### Tuning MgH2O2 (P-3m1) to a target volume per atom by way of the pressure

This search looks for the pressure that brings the volume per atom of MgH2O2 (P-3m1) to 7.646 Å³, within 0.030 Å³, using r2SCAN+D3(BJ) in GPAW. Runs are possible only at 0, 1.5, 3 and 6 GPa.

At 0 GPa the result is 7.827 Å³. Pressure lowers the volume per atom. With the current value too high, that points to 1.5 GPa, which gives 7.637 Å³. This is within the tolerance, so the search ends.